The question is which of 11 crystals of three elements has a refractive index at 589 nm with excitons of 2.04, within 0.02. The refractive index at 589 nm with excitons is calculated for one candidate at a time with HSE06+BSE in VASP 6.6.1. All structures had first been relaxed using HSE06+D3. The following table shows the energy of the first bright exciton of the candidates, as obtained in earlier calculations.

| candidate | first bright exciton (eV) |
|---|---|
| AsNF2 (Cmc2_1) | 4.23 |
| CuCN (P6mm) | 2.77 |
| GeH3F (P2_1/c) | 5.40 |
| AgCN (P6mm) | 3.45 |
| ZrW2O8 (P-3m1) | 4.08 |
| SiH3F (P2_1/c) | 5.28 |
| HgH6C2 (P2_1/c) | 4.50 |
| AgC2N3 (Cmcm) | 3.87 |
| ZrMo2O8 (P-3m1) | 3.68 |
| AsOF (Cc) | 4.42 |
| CuC2N3 (Cmcm) | 3.32 |

Earlier results for crystals of three elements show that those with a higher energy of the first bright exciton mostly have a lower refractive index at 589 nm with excitons. This guides the choice of the next candidate.

ZrMo2O8 is calculated first and gives 2.10.

That is too high, so the next candidate should have a higher energy of the first bright exciton: AgC2N3, with 3.87 eV. It gives 2.03.

This is the crystal that was looked for, so the search ends here.